Which biaxial strain in the (001) plane gives Ga2SbAs (P-4m2) a strain normal to the plane of -1.1 %, to within 0.2 %? Calculations with r2SCAN in GPAW are used to find out. Consider only -2.4, -1.2, +1.2 and +2.4 %, since runs at any other setting are not possible here.

A first calculation at -2.4 % gives 2.1 %.

With the value too high, the next setting is chosen on the side indicated by the fact that a crystal that is stretched in a plane usually gets thinner across it. This is -1.2 %, and the result is 1.0 %.

A straight line through the last two runs reaches the target at about +1.1 %. The nearest available setting is +1.2 %, which gives -1.0 %.

This meets the target of -1.1 % within the tolerance. The search ends after three runs.